Picking a crystal by its minimum direct gap from crystals of three elements

Our task is to find, among 13 crystals of three elements, a crystal whose minimum direct gap is 2.274 eV, within 0.100 eV. We use r2SCAN in VASP and calculate one candidate after another. The crystal structures themselves come from an earlier relaxation with PBE, a separate method.

Before we start, the table shows the known mean atomic mass of every candidate.

```
candidate        mean atomic mass (u)
Al3GaO6 (R-3)                    24.7
Ge2SnS3 (Cm)                     60.0
ZrTi3O8 (P2/m)                   30.2
Sn2TeS (Pm)                      99.3
Al4B3P7 (Cm)                     25.5
Mg3ZnO4 (Cm)                     25.3
SrSnS3 (Pnma)                    60.5
SiGeO4 (Pmn2_1)                  27.5
Cd4Te3Se (R3m)                  113.9
Pb4SeS3 (R-3m)                  125.5
Cd3PbS4 (R3m)                    84.1
CsNbO3 (R3m)                     54.8
ScBN2 (R3m)                      20.9
```

Here is a helpful pattern from earlier results: among crystals of three elements, the minimum direct gap mostly falls as the mean atomic mass rises. So we let the mean atomic mass guide our choice.

1. First we calculate Ge2SnS3 and get a minimum direct gap of 1.278 eV.
2. Since the result is too low, the next candidate should have a lower mean atomic mass. We take ZrTi3O8 (30.2 u) and get 2.343 eV.

This crystal meets the target of 2.274 eV, so no more candidates need to be checked. In total the search took two runs.